Wanted is the strain along [100] under uniaxial stress at which the band gap of CsCrP2Te7 (C2) comes to 0.23 eV, give or take 0.01 eV. The answer comes from calculations with PBE in CP2K. Results can be obtained at -2, -1, 0, +1 and +2 % only.

The first run, at -2 %, gives 0.29 eV. The first run used a setting at one end of the range. Its value was too high. Only settings on one side remain. The next run uses 0 %. It gives 0.27 eV. The direction was right, but the step was too small. The next run is at +1 % and gives 0.23 eV. This lies within the tolerance. The search ends after three runs.

The table lists each run described above, in order.

```
strain (%)  band gap (eV)
-2                   0.29
0                    0.27
1                    0.23
```